To find the strain along [010] under uniaxial stress giving TaNbV2O8 (Imm2) a mean nearest-neighbour distance of 1.9873 Å (tolerance 0.0008 Å), a series of PET-OMat-S calculations was carried out in UPET. The settings open to calculation are limited to -2.4, -1.6, -0.8 and 0 %.

A first run at 0 % yields 1.9897 Å.
At this stage the result is too high. It is known that stretching a crystal usually moves its atoms apart, so the search moved to −1.6 %, which gave 1.9816 Å.
A straight line through the last two runs reaches the target at about −0.47 %. The nearest available setting is −0.8 %, which gives 1.9859 Å.
The target of 1.9873 Å falls between the results of two adjacent settings, −0.8 % and 0 %, and no available setting lies between these. Neither result is within the tolerance. The best available is −0.8 %, giving 1.9859 Å, and a straight-line estimate places the target near −0.51 %.

All runs described above are listed below in the order in which they were carried out.

| strain (%) | mean nearest-neighbour distance (Å) |
|---|---|
| 0 | 1.9897 |
| −1.6 | 1.9816 |
| −0.8 | 1.9859 |